# The volume per atom of GeSb4Te7 (P-3m1) as a function of biaxial strain in the (0001) plane

We ask at which biaxial strain in the (0001) plane the volume per atom of GeSb4Te7 (P-3m1) reaches 31.24 Å³, within 0.07 Å³. rev-vdW-DF2 calculations in VASP 6.6.1 answer this. Calculations are available only at -2.4, -1.2, 0, +1.2 and +2.4 %.

The search begins at 0 %, with a result of 31.62 Å³. Because stretching a crystal usually gives it more volume, a result that is too high points to -1.2 %. That setting gives 31.28 Å³. The target is reached within the tolerance. In total, two runs were made.